### The share of S replaced by Br at which MnCu2SnS4 (I-42m) attains a specified lattice parameter a

For MnCu2SnS4 (I-42m), the question is which share of S replaced by Br yields a lattice parameter a of 5.618 Å, within 0.010 Å. The answer is sought through PBE calculations performed with the unnamed plane-wave code. Only the settings 0, 6.25, 12.5 and 25 % are accessible to the calculations.

A first calculation is made at 0 %, with the result 5.511 Å. An extreme setting was used for the first run, and the resulting value fell short of the target. The remaining settings all lie on one side of it. Of these, 6.25 % came next and gave 5.558 Å.

From the last two runs, a linear estimate puts the target at approximately 14.2 %. The nearest setting that can be used is 12.5 %, which gives 5.616 Å. The value is sufficiently close to the target of 5.618 Å, and the search is complete after three runs.